### Control of the change in volume per atom of NbRu3 (Cu3Au type) by way of the pressure

For NbRu3 (Cu3Au type), the change in volume per atom is to be brought to -2.4 %, within 0.1 %, by varying the pressure. Calculations with PBEsol in GPAW 26.7.0 supply the values. No setting other than 2.5, 5, 7.5 and 10 GPa is available for a run.

Starting at 10 GPa, the calculation returns -3.1 %. A value too low at the extreme setting leaves settings on one side only. Of these, 7.5 GPa comes next. Its result is -2.4 %. This is within the tolerance, and the search ends.